We searched 13 crystals of space group I4/mmm that contain ruthenium for one with a density of states near the Fermi level of 1.27 states/eV per atom, within 0.04 states/eV per atom, computing the density of states near the Fermi level of each candidate in turn with PBE in VASP. The mean atomic mass, already known for every candidate, is listed below.

| candidate | mean atomic mass (u) |
|---|---|
| TaAl2Ru | 84 |
| Al3Ru2 | 57 |
| Nb2RuN3 | 55 |
| CaRu2P2 | 61 |
| Zr3RuN4 | 54 |
| Ni2RuSi6 | 43 |
| CoIrRu2 | 113 |
| NiCu2Ru | 72 |
| RuMo4 | 97 |
| Ca2RuO4 | 35 |
| Ti3Ru2 | 69 |
| LaRu2Si2 | 79 |
| Hf2RuN3 | 83 |

Earlier results for crystals of space group I4/mmm that contain ruthenium show that those with a higher mean atomic mass mostly have a higher density of states near the Fermi level, which guides the choice among these candidates. A first calculation for NiCu2Ru yields a density of states near the Fermi level of 1.17 states/eV per atom. The result is under the target, so the next choice was LaRu2Si2, with its higher mean atomic mass of 79 u. It gives 0.45 states/eV per atom. The result for LaRu2Si2 moved away from the target, against the rule of thumb, so the mean atomic mass is clearly not all that counts. We continued the search nonetheless. Since the result is too low, we chose CoIrRu2, whose mean atomic mass is higher at 113 u, and obtained 1.26 states/eV per atom. This lies within the tolerance around the target of 1.27 states/eV per atom, so this crystal is the one sought, found after three runs.